Runs with WC in GPAW are used to locate the pressure at which the band gap of MgZnO2 (Cm) equals 1.971 eV, within 0.005 eV. Structures: relaxed with r2SCAN before these calculations. The calculations can be done at 0, 2, 4 and 6 GPa and at no other settings.

Initial setting 0 GPa. Result: 1.894 eV. The starting setting was the end of the available range, and its value was too low. The search can move in one direction only. Next: 2 GPa, giving 1.933 eV.

Straight-line estimate: 3.9 GPa. Next run at the nearest available setting, 4 GPa. Result 1.969 eV. That meets the target 1.971 eV within tolerance. Search stopped after three runs.

Below is a list of each run from first to last.

```
pressure (GPa)  band gap (eV)
0                       1.894
2                       1.933
4                       1.969
```